TiVO4 (Cmmm): mean nearest-neighbour distance against strain along [001] under uniaxial stress

This run series determines the strain along [001] under uniaxial stress at which the mean nearest-neighbour distance of TiVO4 (Cmmm) reaches 1.9225 Å, within 0.0006 Å. Each run is a PBEsol calculation in Quantum ESPRESSO 7.5. The available settings are limited to -1, -0.5, 0, +0.5 and +1 %.

The starting setting is 0 %. The calculated value there is 1.9189 Å.

The current value is too low. It is known that stretching a crystal usually moves its atoms apart. The search therefore moves to +1 %, which gives 1.9241 Å.

A straight line through the last two runs reaches the target at about +0.69 %. The nearest available setting is +0.5 %. The run at +0.5 % gives 1.9223 Å.

This meets the tolerance. The workflow ends the search.

All runs from this workflow are collected in the following table. They appear in the order of execution.

```
strain (%)  mean nearest-neighbour distance (Å)
0                                        1.9189
1                                        1.9241
0.5                                      1.9223
```